This search concerned the strain along [100] under uniaxial stress needed for ZnPd (P4/mmm) to reach a volume per atom of 14.333 Å³, within 0.008 Å³. The volume per atom was calculated with PW91, using SIESTA 5.4.2. Runs were possible at -2, -1, 0, +1 and +2 % and at no intermediate or further settings.

At -1 %, the first run gave 14.249 Å³.

The result up to this point had been too low. As stretching a crystal usually gives it more volume, +1 % lay on the side that should correct this, and it gave 14.328 Å³. That value was close enough to 14.333 Å³, and no further runs were made. In total the search took two runs.